This section follows a search for the pressure at which the change in volume per atom of RuMoN2 (P3m1) equals −3.36 % within 0.20 %, using r2SCAN in the unnamed code. We cannot choose the setting freely, because runs are possible only at 5, 10, 15 and 20 GPa.

We start at 15 GPa and obtain −4.74 %.

The result is too low, but from one point we cannot yet see the direction. A second run at 10 GPa gives −3.32 %.

The value of −3.32 % at 10 GPa lies within the tolerance, so the search is complete after two runs.